I used PBE in VASP to find which of 14 films that contain lithium reaches a work function of 3.66 eV. The tolerance was 0.04 eV, and each run covered one candidate.

Each candidate's mean nearest-neighbour distance is known from earlier calculations, as follows:

| candidate | crystal structure | film | mean nearest-neighbour distance (Å) |
|---|---|---|---|
| LiMg2Ag(110) | Heusler | 4.7 Å | 2.824 |
| LiZnSb(10-10) | P6_3mc | 3.9 Å | 2.598 |
| Li2Zn3CuN3(110) | – | 10 Å, Cu at the surface | 2.003 |
| LiCdNi2P2(100) | – | 8 Å, Cd at the surface | 2.354 |
| Li2MgCd(110) | Heusler | 7.1 Å | 2.844 |
| Li2GaPTe(110) | P4/mmm | 7.7 Å | 2.550 |
| Li2PtSb(110) | F-43m | 4.5 Å | 2.594 |
| LiSc2Pt(110) | Heusler | 9.3 Å | 2.761 |
| LiAuO(100) | I4/mmm | 4.6 Å | 1.942 |
| Li5Sn2(0001) | R-3m | 19.8 Å | 2.828 |
| Li5Ga6In4Ru5(110) | – | 11 Å, In at the surface | 2.596 |
| LiAg(110) | CsCl type | 13.4 Å | 2.724 |
| Li2Ag5(001) | C2/m | 8.6 Å | 2.769 |
| Li2Zn3Cu(111) | – | 11 Å, Cu at the surface | 2.495 |

Earlier results for films that contain lithium show that those with a larger mean nearest-neighbour distance mostly have a smaller work function. I used that to choose among the candidates. The first candidate is Li2GaPTe(110). Its work function comes out as 4.52 eV. The value is too high. Next came Li2MgCd(110), with a larger mean nearest-neighbour distance of 2.844 Å. That gives 3.67 eV. This is the one. The search among the crystals stops here.